Which of 11 crystals of space group Pmm2 has a minimum optical phonon frequency of 25.6 cm⁻¹, within 5.0 cm⁻¹, was determined by calculating the minimum optical phonon frequency of the candidates one by one with MACE-MPA-0 in MACE 0.3.16. For each candidate, the bulk modulus obtained in earlier calculations is summarized in the table below.

```
candidate   bulk modulus (GPa)
MnCoCuPd                145.72
In3Ag3Sb2                39.40
Ag5PdSn2                 71.86
NbMoN2                  392.87
AlGa3Bi3As               44.07
Ge4SnPb3                 32.53
Cu3Ir                   176.38
PtIrW2                  348.53
TaCo8NiMo2              230.87
Al2GaBN4                212.81
HfTi2NbN4               256.66
```

Earlier results for crystals of space group Pmm2 show that those with a higher bulk modulus mostly have a higher minimum optical phonon frequency. This trend was used to guide the choice of candidates. A value of 36.8 cm⁻¹ was obtained for the first candidate, AlGa3Bi3As. The value being above the target, the next candidate was Ge4SnPb3, which has a lower bulk modulus (32.53 GPa). It gave 28.1 cm⁻¹. With this value, the crystal sought was found, and no further candidates were examined.